At what strain along [010] under uniaxial stress does the volume per atom of ZrHfTi2O8 (C222) come to 12.63 Å³, give or take 0.01 Å³? This search answers the question with PET-MAD-S 1.6 calculations run in UPET. Runs are available at -3, -1.5, 0, +1.5 and +3 % and at no other settings.

A first calculation at 0 % returns 12.79 Å³.

The value obtained so far is too high. Since stretching a crystal usually gives it more volume, the next run uses −1.5 %, which gives 12.71 Å³.

Drawing a straight line through the last two points puts the target near −3.0 %. We run the closest available setting, −3 %, and obtain 12.63 Å³.

That is within the tolerance, and the search stops here, after three runs in total.

For reference, the runs are listed below in the order in which they were made.

| strain (%) | volume per atom (Å³) |
|---|---|
| 0 | 12.79 |
| −1.5 | 12.71 |
| −3 | 12.63 |